**Finding the strain along [100] under uniaxial stress at which Sr2RuSnO6 (I4/m) reaches a target volume per atom**

At which strain along [100] under uniaxial stress does the volume per atom of Sr2RuSnO6 (I4/m) reach 13.175 Å³, within 0.010 Å³? This question is answered by calculations with PBE in VASP. The setup permits calculations at -2.4, -1.2, 0, +1.2 and +2.4 %, and no other values can be chosen.

A first calculation is made at -1.2 %. The result is 13.133 Å³. The value obtained so far is too low. Since stretching a crystal usually gives it more volume, the next run uses +1.2 %, which gives 13.263 Å³. A linear estimate from the last two runs places the target near -0.4 %. We therefore run at 0 %, the closest setting available, and obtain 13.200 Å³. No available setting meets the tolerance. The target of 13.175 Å³ falls between the results for the neighbouring settings -1.2 % and 0 %, and the closest result is that of 0 %, namely 13.200 Å³. Linear interpolation between the two places the target at about -0.4 %.